This search looks for the biaxial strain in the (111) plane that gives K2NaAlF6 (Fm-3m) a band gap of 6.96 eV. The tolerance is 0.02 eV. Each run uses PBE in CP2K. Settings are fixed in advance. They are -2, -1, 0, +1 and +2 %, and runs are possible at these only.

At 0 %, the first calculation gives 6.80 eV. That is too low. The direction is not yet known. A second run goes at +1 %. It gives 6.71 eV. The last two runs suggest, on a straight line, a setting of about -1.8 %. The nearest available one is -2 %. At -2 %, the value is 6.96 eV. This is within the tolerance. The search ends.